### Co2NiPdO4 (P2/m): which biaxial strain in the (100) plane gave the mean nearest-neighbour distance we were after

The question was at which biaxial strain in the (100) plane the mean nearest-neighbour distance of Co2NiPdO4 (P2/m) would reach 1.9207 Å, within 0.0004 Å, and we answered it with CHGNet 0.3.0 calculations in the chgnet package. Only the settings -2.25, -1.5, -0.75 and 0 % are admissible for the calculations.

We opened with a run at 0 %. It returned 1.9258 Å. At this point the value was too high. We knew that stretching a crystal usually moves its atoms apart, so we moved to −1.5 %, which gave 1.9210 Å. That landed within the tolerance, which ended the search.